In this exercise I search 13 crystals of space group Pm-3 for a lattice parameter a of 5.2739 Å, within 0.0200 Å, calculating one candidate at a time with MACE-MPA-0 in MACE. I list the known mean atomic mass for each candidate here.

```
candidate	mean atomic mass (u)
Cr6AlGa	51.1
Nb6SiAs	82.6
Ta6RhIr	172.6
CoCuMo6	87.3
Ti6AgIr	73.4
Ti6CuIr	67.9
V6FeAu	69.8
Ti6AuIr	84.5
CuPtMo6	104.3
Ti6GaPb	70.5
Ta6AlPt	163.5
Nb6AlIn	87.4
Hf6GaPb	168.5
```

To pick candidates, I rely on what earlier results show for crystals of space group Pm-3: those with a higher mean atomic mass mostly have a larger lattice parameter a. I start with Cr6AlGa. The calculation gives 4.6134 Å. Too low. The next candidate should have a higher mean atomic mass, so I pick Hf6GaPb (168.5 u), which gives 5.5462 Å. Since the value is too high, I move to Nb6AlIn, whose mean atomic mass is lower at 87.4 u. The result is 5.2711 Å. Nb6AlIn meets the target with 5.2711 Å, after three runs.